Screening crystals of four elements for a target minimum direct gap

One candidate at a time, HSE06 runs in the unnamed code look for a crystal among 12 crystals of four elements with a minimum direct gap of 4.5 eV, within 0.2 eV. The mean nearest-neighbour distance of every candidate is known from earlier calculations and listed below.

| candidate | structure | mean nearest-neighbour distance (Å) |
|---|---|---|
| Zr2SiGeO8 | I-4m2 | 1.756 |
| Lu3Si5N9O | Pbcm | 1.804 |
| Cu2HgGeTe4 | I-42m | 2.624 |
| CdSnPb2Se4 | R3m | 2.976 |
| Ba2ZrGeO6 | P4/mmm | 2.132 |
| Mg2Zn3TeSe4 | R3m | 2.515 |
| InCu2BS4 | I-4 | 2.108 |
| Sr2ZnBiP | P2_1/m | 2.649 |
| MgZn3C4N8 | R-3m | 1.463 |
| ZnAg2SnS4 | I-4 | 2.417 |
| TaNbBi2O8 | P2 | 1.996 |
| Cd3Hg2SeS4 | I-4m2 | 2.567 |

For crystals of four elements, earlier results suggest that the minimum direct gap is mostly smaller where the mean nearest-neighbour distance is larger, so the choice follows the mean nearest-neighbour distance.

TaNbBi2O8 comes first. Its minimum direct gap is 3.5 eV. To go up, the next choice is Lu3Si5N9O, whose mean nearest-neighbour distance of 1.804 Å is smaller. It gives 4.5 eV. This crystal fits the target, so the search stops here.